### Searching crystals of three elements for a crystal with a given elastic constant C13

For 11 crystals of three elements, the elastic constant C13 is calculated with rigid-ion Morse in LAMMPS, candidate by candidate, until one reaches 133 GPa within 3 GPa.

Earlier calculations provide the mean nearest-neighbour distance for the candidates as follows.

```
candidate          mean nearest-neighbour distance (Å)
ZnSnO3 (R-3)                                    2.0128
Ba4SrO5 (I4/m)                                  2.6518
GeSn3O8 (R-3)                                   1.9657
MgSiO3 (R-3)                                    1.7578
Sr2TiO4 (I4/mmm)                                2.1196
Sr3TiO5 (I4/mcm)                                2.1442
Mg5Zn2O7 (R-3m)                                 2.1067
ZrGeO4 (I4_1/amd)                               1.7682
Ca3MgO4 (P4/mmm)                                2.2669
Zr3GeO8 (R-3m)                                  2.1135
MgZn5O6 (R3)                                    1.9629
```

In crystals of three elements, the elastic constant C13 is mostly lower when the mean nearest-neighbour distance is larger, as earlier results show. The search uses this trend to pick candidates.

First calculated is Ca3MgO4. Its elastic constant C13 comes out as 54 GPa. Too low. The next candidate, MgZn5O6, has a smaller mean nearest-neighbour distance of 1.9629 Å and gives 118 GPa. Since the value is below the target, a crystal with a smaller mean nearest-neighbour distance is chosen next. This is ZrGeO4, at 1.7682 Å, and it gives 132 GPa. This crystal is the one that was looked for, and the search ends after three runs.